## Finding the biaxial strain in the (11-20) plane that gives CaZn2P2 (P-3m1) the wanted in-plane stress

Goal: find the biaxial strain in the (11-20) plane at which the in-plane stress of CaZn2P2 (P-3m1) is -1.196 GPa, give or take 0.200 GPa. The calculations are done with PBEsol in VASP. The available settings are -1.5, -0.75, +0.75 and +1.5 %, and no others can be run.

Our first run is at +0.75 %, with a result of 1.177 GPa.

We know that more stretching needs more tensile stress. With the current value too high, that points toward -0.75 %, which comes out at -1.248 GPa.

The target of -1.196 GPa is met within the tolerance, and the search ends here.